Question: at which biaxial strain in the (110) plane does the volume per atom of Ti2C (Fd-3m) reach 12.859 Å³, within 0.030 Å³? Calculations with PBEsol in Quantum ESPRESSO are used to find out. Runs can be done only at -1.6, -0.8, 0, +0.8 and +1.6 %.

Run 1, at 0 %, yields 13.014 Å³.

Current value too high. As stretching a crystal usually gives it more volume, -1.6 % is the setting to try now. It gives 12.725 Å³.

A straight line through the last two runs reaches the target at about -0.86 %. The nearest available setting is -0.8 %, which gives 12.867 Å³.

Close enough to 12.859 Å³. Stopped after three runs.